# Finding the pressure that gives Pb6Se5S (C2/m) a chosen lattice parameter b

The question here is which pressure brings the lattice parameter b of Pb6Se5S (C2/m) to 12.80 Å, with a tolerance of 0.02 Å. The runs were done with PBE in VASP 6.6.1. Keep in mind that runs can be done only at 0, 1, 2 and 4 GPa.

At 0 GPa, the first result is 13.12 Å. Because pressure usually shortens the lattice parameters, a value that is too high calls for 1 GPa next. This run gives 13.03 Å. A linear estimate from the last two runs puts the target near 3.6 GPa. We run at 4 GPa, the closest setting available, and get 12.81 Å. This is within the tolerance, so the search ends here.